**Biaxial strain in the (010) plane and the maximum atomic spin moment of FeNiB (Fmmm)**

The task for FeNiB (Fmmm) is to find the biaxial strain in the (010) plane that brings its maximum atomic spin moment to 1.88 μB, within 0.01 μB, using LDA calculations in CP2K. Relaxation of the structures was done separately, with PBE, ahead of these runs. Runs can be done at -3, -2, -1 and 0 % only.

The search starts at 0 %, which gives 1.98 μB.

With the starting run at the edge of the range and its value too high, all remaining candidates lie on one side. Result for −1 %: 1.93 μB.

A straight line through the last two runs reaches the target near −2.0 %. The nearest available setting is −2 %, which gives 1.89 μB.

Close enough to 1.88 μB. Done after three runs.